Using PBEsol in GPAW 26.7.0, we look for the pressure at which ZnS (wurtzite) reaches a density of 4.59 g/cm³, allowing 0.03 g/cm³ either way. Runs can only be done at the following settings: 0, 4, 8 and 16 GPa.

At 0 GPa, the first calculation gives 4.21 g/cm³.

We know that pressure raises the density. With the current value too low, that points toward 8 GPa, which comes out at 4.58 g/cm³.

That lands within the tolerance, so we are done after two runs.